Which of 17 point defects in crystals that contain carbon has a change in volume per atom of 1.853 %, within 0.200 %? Candidates are calculated one at a time with PBEsol using VASP. The table below lists the distance to the site's neighbours of each candidate. These values come from earlier calculations.

| candidate | crystal structure | defect | mean distance to neighbours (Å) |
|---|---|---|---|
| Hf3Ta2C5 | Immm | 20% B | 2.29 |
| HfTaNb2C4 | P4/mmm | Sn-doped, cell of 32 atoms | 2.29 |
| Na2PdC2 | P-3m1 | Ag-doped, cell of 30 atoms | 2.00 |
| WSiC2 | P3m1 | In-doped, cell of 32 atoms | 2.22 |
| TaNb2C3 | P-3m1 | V-doped, cell of 24 atoms | 2.17 |
| TiCrCN | R3m | 14.3% W, +2% biaxial strain in the (0001) plane | 2.13 |
| GeC | P6_3mc | 6.25% N, −2% biaxial strain in the (0001) plane | 2.00 |
| NbC | rock salt | 6.25% N | 2.28 |
| TaNbCN | R-3m | Bi-doped, cell of 32 atoms | 2.35 |
| Si7C | P-43m | Ge-doped, cell of 32 atoms | 2.11 |
| Nb2Mo2CN3 | P3m1 | 25% V | 2.11 |
| TiVCN | R3m | 14.3% O | 2.18 |
| TiTaNbC3 | P3m1 | 16.7% P | 2.56 |
| SiC | zinc blende | 12.5% N | 1.92 |
| Ti4AlGaC2 | P-6m2 | Si-doped, cell of 32 atoms | 2.30 |
| TaSi5C6 | P3m1 | Al-doped, cell of 48 atoms | 1.98 |
| Ti4CN3 | Pm-3m | O-doped, cell of 32 atoms | 2.19 |

Among point defects in crystals that contain carbon, a larger distance to the site's neighbours usually goes with a larger change in volume per atom. The search uses this to pick the next candidate.

Candidate one is Nb2Mo2CN3 with 25% V. Its calculated change in volume per atom is -2.579 %. The value is too low. The next crystal, Bi-doped TaNbCN, has a larger distance to the site's neighbours of 2.35 Å. The result is 2.762 %. By a straight line through the last two results, the target lies near a distance to the site's neighbours of 2.31 Å. The next candidate is Si-doped Ti4AlGaC2, with 2.30 Å. It gives 3.363 %. This goes against the rule of thumb. Si-doped Ti4AlGaC2 moved the result away from the target. Factors other than the distance to the site's neighbours play a part. We need a lower result, which points to a smaller distance to the site's neighbours. O-doped Ti4CN3, with 2.19 Å, gives -0.057 %. This is too low. So a crystal with a larger distance to the site's neighbours is next: Hf3Ta2C5 with 20% B, with 2.29 Å. It gives 1.753 %. The result is within the tolerance of the target. This crystal is the answer, found after five runs.